Which of 12 crystals that contain carbon has a minimum direct gap of 1.11 eV, within 0.10 eV? We answer this by calculating the minimum direct gap with rSCAN in GPAW 26.7.0, one candidate after the other. The crystal structures were relaxed beforehand with r2SCAN, a different method from the one used for these values.

The table below lists the mean atomic mass of each candidate, which is already known.

```
candidate    structure  mean atomic mass (u)
SiC        zinc blende                 20.05
SiC           wurtzite                 20.05
TiSiC2            P3m1                 24.99
KSrCO3F          P-6m2                 29.39
Mg2C3             Pnnm                 16.93
SrAgCO3F         P-6m2                 39.21
Al2TeC           I-42d                 48.39
HfSiC2             R3m                 57.65
Si2CO6            C222                 18.24
Si2SnCO8            C2                 26.24
Al2CO            I-42d                 20.49
CaC2            I4/mmm                 21.37
```

Among crystals that contain carbon, a higher mean atomic mass has mostly gone with a smaller minimum direct gap in earlier results, and the search uses this to choose the next candidate.

The search begins with SrAgCO3F, whose minimum direct gap is 2.31 eV. Since the value is too high, we pick Al2TeC, whose mean atomic mass is higher at 48.39 u. The calculation gives 1.08 eV. Al2TeC meets the target with 1.08 eV, after two runs.